We searched 11 films that contain selenium for a crystal whose electron affinity equals 3.34 eV to within 0.06 eV, calculating one candidate at a time with PBE in GPAW.

Values of the band gap from earlier calculations are given for all candidates in the table that follows.

| candidate | crystal structure | film | band gap (eV) |
|---|---|---|---|
| Hg2TeSe(11-20) | P3m1 | 6.9 Å | 1.03 |
| Cd2SeS(11-20) | R-3m | 7.9 Å | 0.25 |
| AgSbTeSe(11-20) | P3m1 | 4.2 Å | 1.69 |
| Cd5Se2S3(010) | Cm | 4.3 Å | 2.00 |
| TaNbSe3(010) | P2_1/m | 5.2 Å | 0.39 |
| Mg4Te3Se(010) | Cm | 11.3 Å | 2.48 |
| SnPb2Se2S(11-20) | P3m1 | 8.6 Å | 1.00 |
| ZnSe(10-10) | wurtzite | 3.5 Å | 2.23 |
| HfPtSe2S2(110) | Imm2 | 10.6 Å | 0.25 |
| ZnIn2Se4(101) | I-42m | 5.2 Å | 1.38 |
| PdTeSe(11-20) | P3m1 | 4.0 Å | 0.42 |

Candidates were selected using the trend found earlier for films that contain selenium: a larger band gap mostly came with a smaller electron affinity.

1. The first candidate was SnPb2Se2S(11-20), for which the electron affinity came out as 3.49 eV.
2. The value was above the target. A crystal with a larger band gap, Hg2TeSe(11-20) at 1.03 eV, was calculated next and yielded 4.35 eV.
3. The result for Hg2TeSe(11-20) moved away from the target, against the rule of thumb, so the band gap did not determine the outcome by itself. The search continued. The next candidate, Mg4Te3Se(010), was chosen for its larger band gap of 2.48 eV, because the previous value was too high. It gave 3.37 eV.

This crystal met the requirement, and the search ended after three runs.